I wanted to find the share of P replaced by As at which CdSnP2 (I-42d) has a mean nearest-neighbour distance of 2.5316 Å (tolerance 0.0020 Å), so I ran UPET with PET-OMAD-S at several settings. Of all the settings, only 0, 25, 50, 75 and 100 % are open to me for runs.

My first run, at 50 %, gave 2.5586 Å. The value was above the target. Since a single run doesn't show the direction, I made a second one at 100 %, which gave 2.6278 Å. A linear estimate from the two latest runs gives about 30 %. The nearest available setting is 25 %, and there the result was 2.5388 Å. That moved toward the target, though not enough. I continued to 0 % and got 2.5272 Å. I could not find a setting within the tolerance. The target, 2.5316 Å, lies between what I got for 0 % and for 25 %, which are next to each other in the list. 0 % is closer, with 2.5272 Å, and linear interpolation suggests the target would be reached near 9 %.